Which of 11 point defects in crystals that contain sulfur has a change in volume per atom of 1.943 %, within 0.100 %? To answer this, the change in volume per atom is calculated for one candidate at a time with r2SCAN+D3(BJ)-ATM in the unnamed code.

Known from earlier calculations, the distance to the site's neighbours of the candidates is as follows.

| candidate | crystal structure | defect | mean distance to neighbours (Å) |
|---|---|---|---|
| NbS2 | CdI2 type | Se-doped, cell of 27 atoms | 2.60 |
| ZrTiSe2S2 | P3m1 | Br-doped, cell of 24 atoms | 2.71 |
| TaWMoS6 | P3m1 | N-doped, cell of 36 atoms | 2.01 |
| MoSeS | R3m | P-doped, −3% biaxial strain in the (0001) plane, cell of 36 atoms | 2.38 |
| ZnS | R3m | C-doped, cell of 40 atoms | 2.06 |
| In5AgSe4S4 | P-42m | Al-doped, cell of 28 atoms | 2.35 |
| WMo3S8 | Cm | Sc-doped, cell of 48 atoms | 2.51 |
| CsCSN | Pnma | 12.5% Sb | 2.07 |
| SnSeS | P-3m1 | Bi-doped, −0.8% biaxial strain in the (0001) plane, cell of 24 atoms | 3.01 |
| YS2 | C2/m | La-doped, cell of 24 atoms | 2.90 |
| HfS2 | CdI2 type | 12.5% Cl | 2.65 |

Earlier results for point defects in crystals that contain sulfur show that those with a larger distance to the site's neighbours mostly have a larger change in volume per atom, and this guides the choice.

Calculation begins with Sc-doped WMo3S8, which gives 0.665 %. Too low a result leads to HfS2 with 12.5% Cl, a candidate with a larger distance to the site's neighbours (2.65 Å). The calculation gives -0.585 %. Against expectation from the distance to the site's neighbours, the value for HfS2 with 12.5% Cl lies further from the target. Other factors evidently play a part, and the search continues. Because the last result is too low, La-doped YS2 is chosen next for its larger distance to the site's neighbours, 2.90 Å. It yields 2.005 %. The result matches the target of 1.943 % within the tolerance, so this is the crystal that was looked for.